Using GPAW with PBEsol, we search for the biaxial strain in the (0001) plane at which the minimum direct gap of CaMgC2O6 (R-3) equals 5.39 eV, allowing 0.01 eV. Runs can be performed at -3, -2, -1 and 0 %, but not at any intermediate setting.

At 0 %, the first result is 5.48 eV. Starting from an extreme setting, the first result came out too high. This leaves the settings on one side only, and the next run, with -2 %, yields 5.43 eV. Fitting a straight line to the last two runs gives about -3.6 %. Running at -3 %, the nearest setting, yields 5.39 eV. That result meets the target of 5.39 eV within the tolerance, and we stop after three runs.